For CrAu4 (I4/m), we search for the strain along [100] under uniaxial stress that gives a transverse strain of 0.416 %, with a tolerance of 0.040 %. The calculations use MACE-MPA-0 in MACE. The settings we are able to run are -1, -0.5, +0.5 and +1 %, and no others.

Our starting point is +0.5 %, with a result of -0.203 %.

We know that a crystal that is stretched in one direction usually shrinks across it. With the current value too low, that points towards -0.5 %, and the run there gives 0.209 %.

A straight line through the last two runs reaches the target at about -1.00 %. The nearest setting available is -1 %, which gives 0.424 %.

The result lies within the tolerance, which completes the search.